At which strain along [010] under uniaxial stress does the mean nearest-neighbour distance of ReWMo2S8 (Cm) reach 2.391 Å, within 0.001 Å? This is determined here through r2SCAN+D3(BJ) calculations in VASP 6.6.1. Only the settings -4.5, -3, -1.5 and 0 % are accessible to the calculations.

A first calculation is made at -4.5 %, with the result 2.379 Å. At this stage the result is too low. It is known that stretching a crystal usually moves its atoms apart. The search therefore moves to -1.5 %, where the value is 2.388 Å.

A linear estimate from the last two results places the target near -0.5 %. At 0 %, the closest setting available, the value is 2.391 Å. With this result inside the tolerance, the search stops.